**Setting the volume per atom of CoB (Pnma) by biaxial strain in the (001) plane**

The goal is the biaxial strain in the (001) plane at which CoB (Pnma) has a volume per atom of 7.379 Å³, to within 0.020 Å³. Each run uses PET-MAD-S 1.6 in UPET 0.3.1. The available settings are -1.6, -0.8, 0, +0.8 and +1.6 %. No others can be computed.

A first calculation at 0 % gives 7.530 Å³. So far the result is too high. We know that stretching a crystal usually gives it more volume. That points to -0.8 %, which gives 7.454 Å³. A straight line through the last two runs reaches the target near -1.59 %. The nearest available setting is -1.6 %, which gives 7.381 Å³. This is within the tolerance. The search ends.